Goal: find the biaxial strain in the (0001) plane at which AlCuO2 (R-3m) has a strain normal to the plane of -0.41 %, within 0.08 %. We use PBE calculations in VASP. The data set covers -2.4, -1.2, +1.2 and +2.4 % and no other settings.

First run: at -1.2 %, 0.37 %.

Because a crystal that is stretched in a plane usually gets thinner across it, a value that is too high calls for a move to +1.2 %. The run with +1.2 % gives -0.38 %. The target is met within the tolerance. The search ends after two runs.